Using PBEsol in VASP, we calculate the ionisation energy of 10 films with (001) faces one by one until a value of 6.621 eV, within 0.100 eV, is found. For each candidate, the mean nearest-neighbour distance is already known from earlier calculations, and we list it below.

| candidate | crystal structure | film | mean nearest-neighbour distance (Å) |
|---|---|---|---|
| Hf2SO3(001) | – | 10 Å, S at the surface | 2.114 |
| Na3PTeS3(001) | – | 14 Å, Te at the surface | 2.396 |
| TaAlO4(001) | P2/c | 7.3 Å | 1.864 |
| SrCaPdO3(001) | – | 13 Å, Ca at the surface | 2.142 |
| ZrHfO4(001) | P2_1 | 5.2 Å | 1.976 |
| Al2Ga2SiO8(001) | C2/m | 7.4 Å | 1.800 |
| Mg6SiGe2(001) | Immm | 13.5 Å | 2.721 |
| GeSnO4(001) | I4_1/a | 8.0 Å | 1.839 |
| Li2Cu4S3(001) | – | 8 Å, Li at the surface | 2.313 |
| PbS(001) | rock salt | 14.7 Å | 2.823 |

Earlier results for films with (001) faces show that those with a larger mean nearest-neighbour distance mostly have a lower ionisation energy. We use this to guide the choice among the candidates. We begin with SrCaPdO3(001), whose ionisation energy comes out at 3.606 eV. Since the value is too low, we choose Al2Ga2SiO8(001), which has a smaller mean nearest-neighbour distance of 1.800 Å. The calculation yields 6.679 eV. With this value inside the tolerance, the search is complete after two runs, and this crystal is the one sought.